Task: find the biaxial strain in the (0001) plane at which the strain normal to the plane of ZnS (P6_3mc) reaches −0.4 %, within 0.1 %. Calculations use r2SCAN in VASP. The search is confined to -1.6, -0.8, +0.8 and +1.6 %, since runs are possible at these settings only.

A first run at −1.6 % gives a value of 1.0 %. Status: the value is too high. It is known that a crystal that is stretched in a plane usually gets thinner across it. Setting −0.8 % lies on the side this indicates, and its result is 0.5 %. The last two runs, joined by a straight line, point to roughly +0.64 %. Run at +0.8 %: −0.4 %. That meets the target of −0.4 % within the set tolerance, so no further runs are needed.